Among 12 crystals that contain tin, I looked for one with a formation energy of -1.64 eV/atom within 0.06 eV/atom, calculating the formation energy with PBE+D3(BJ) in VASP for one candidate at a time.

The volume per atom of every candidate is known from earlier calculations and is given in the following table.

\begin{tabular}{lrr}
\hline
candidate & structure & volume per atom (Å³) \\
\hline
ZrSnTeSe3 & P2\_1/m & 26.64 \\
NbSnSeS3 & Pm & 21.98 \\
Zr4HfSn3S16 & C2/m & 22.26 \\
PtSnTe2SeS & P3m1 & 23.71 \\
Al2SnPbO6 & P-3m1 & 12.26 \\
SnSe2 & P6\_3mc & 25.52 \\
HfSn4Se2S8 & P3m1 & 22.96 \\
BaSnSO2 & P4/mmm & 18.14 \\
CaZnSn2O4 & P4mm & 15.06 \\
SnPbAs2 & R3m & 33.72 \\
TiSn3Se8 & C2/m & 24.29 \\
Sn2Te2SeS & P3m1 & 26.98 \\
\hline
\end{tabular}

I chose candidates using a trend seen in earlier results for crystals that contain tin: those with a larger volume per atom mostly also have a higher formation energy.

I began with HfSn4Se2S8 and found a formation energy of -0.72 eV/atom. Since the result is above the target, the next candidate was CaZnSn2O4, with a smaller volume per atom of 15.06 Å³. This gave -1.67 eV/atom. This crystal is therefore the one I was looking for.